We search 8 crystals of four elements for a Debye temperature of 463.67 K, within 10.00 K, and calculate the Debye temperature for one candidate at a time with MACE-MPA-0 in MACE 0.3.16. From earlier calculations, I already know the mean nearest-neighbour distance of every candidate:

| candidate | mean nearest-neighbour distance (Å) |
|---|---|
| GaIn5As4P2 (Pm) | 2.581 |
| SrHf2PbO6 (P4/mmm) | 2.240 |
| Si3Ge3SnC (Amm2) | 2.187 |
| Mg2GaIn2Hg (Pm) | 2.967 |
| ScAl2GaN4 (P-42m) | 1.950 |
| ZrHfNi4Si4 (Cmmm) | 2.392 |
| VIrRuGe (P4mm) | 2.594 |
| AlInAg2Se4 (Ama2) | 2.488 |

For crystals of four elements, earlier results link a larger mean nearest-neighbour distance to a lower Debye temperature in most cases, and this guides the choice.

For the first candidate, AlInAg2Se4, we obtain 167.99 K. Since the last value is too low, the next candidate is ScAl2GaN4, with a smaller mean nearest-neighbour distance of 1.950 Å. We obtain 674.80 K. Drawing a straight line through the last two points, we find the target at a mean nearest-neighbour distance of roughly 2.174 Å. We choose Si3Ge3SnC, whose mean nearest-neighbour distance of 2.187 Å lies closest, and obtain 298.06 K. The search toward the target of 463.67 K ends without a match. Based on the results and the rule I follow, the mean nearest-neighbour distance should lie between 1.950 Å and 2.187 Å, but none of the candidates I have not yet tried falls there. The closest value belongs to Si3Ge3SnC: 298.06 K.